### Selecting among crystals of space group C2/m by minimum direct gap

This section looks for one among 12 crystals of space group C2/m with a minimum direct gap of 5.02 eV, within 0.10 eV. Candidates are calculated one at a time with G0W0@PBE in VASP 6.6.1. The crystal structures had been relaxed with PBE before these calculations. The table below lists the mean atomic mass of each candidate. These values are already known.

| candidate | mean atomic mass (u) |
|---|---|
| Si3Ge2 | 45.90 |
| Ba2TaBiO6 | 76.06 |
| MgGeO3 | 28.99 |
| Si3SnO8 | 27.58 |
| Hf3SiO8 | 57.63 |
| Li6Br3N | 29.54 |
| LaTaPb2O6 | 83.03 |
| ZrHfGe2O8 | 45.25 |
| Ba2LaNbO6 | 60.25 |
| Mg3ZnO4 | 25.29 |
| MgH4Cl2O2 | 14.58 |
| Si3GeO8 | 23.74 |

For crystals of space group C2/m, a higher mean atomic mass mostly goes with a smaller minimum direct gap. The search uses this as a guide. ZrHfGe2O8 is the first candidate. Its minimum direct gap is 2.95 eV. The value is too low. So the search moves to a lower mean atomic mass. The next candidate is Mg3ZnO4 (25.29 u), which gives 5.54 eV. By a linear estimate, the target needs a mean atomic mass of about 29.30 u. Among the remaining crystals, Li6Br3N is closest (29.54 u). It gives 3.89 eV. A linear estimate from the last two results places the target near a mean atomic mass of 26.63 u. The closest remaining candidate is Si3SnO8 (27.58 u). It gives 5.32 eV. This lies above the target. A crystal with a higher mean atomic mass is tried next: MgGeO3, at 28.99 u. The result is 4.98 eV. This crystal fits. Five runs were made in all.